# Setting the Young's modulus of ZnCdO2 (P3m1) with the share of Cd replaced by Mg: a worked example

Our task concerns ZnCdO2 (P3m1). We look for the share of Cd replaced by Mg at which its Young's modulus is 117.64 GPa, within 2.00 GPa. The calculations use MACE-MPA-0 and run in MACE. Only the following settings can be chosen for a run: 0, 33.3, 66.7 and 100 %.

The first run is at 0 %. It gives 73.26 GPa. A result that is too low at the outermost setting leaves only one direction open. The subsequent run therefore used 33.3 %, for which the value was 81.47 GPa.

We are getting closer. To reach the target, we go further, to 100 %. This yields 116.69 GPa. We have hit the target within the tolerance. The search is over.